## Finding the pressure that gives RbI (rock salt) a chosen lattice parameter a

At which pressure does the lattice parameter a of RbI (rock salt) reach 7.2325 Å? We allow a tolerance of 0.0100 Å and find the answer with MS2 calculations in GPAW 26.7.0. We cannot choose any setting we like here. The only ones we can run are 0, 0.5, 1 and 1.5 GPa.

We begin at 0 GPa. This first run gives 7.4207 Å. The value so far is too high. We know that pressure usually shortens the lattice parameters, so the next setting should lie on the side this points to. We try 0.5 GPa, which gives 7.3164 Å. A straight line through the last two runs reaches the target at about 0.90 GPa. The nearest setting available is 1 GPa, and it gives 7.2316 Å. We have reached 7.2325 Å within the tolerance, and the search ends here.

To keep track of the steps, all runs are collected here in the order they were carried out.

```
pressure (GPa),a (Å)
0,7.4207
0.5,7.3164
1,7.2316
```